Task: find the strain along [001] under uniaxial stress at which the mean nearest-neighbour distance of GaInAsP (Cm) reached 2.445 Å, within 0.001 Å. Calculations were run with PBEsol in VASP. Only the settings 0, +1, +2 and +3 % were available for runs.

Run 1 was made at 0 % and gave 2.439 Å. So far the result was too low. It is known that stretching a crystal usually moves its atoms apart. On that basis +1 % was chosen next. It gave 2.442 Å. A linear estimate placed the target at about +2.0 %. The run was made at +2 % instead, as the nearest possible setting, and gave 2.445 Å. The result lay within the tolerance, so the search stopped there.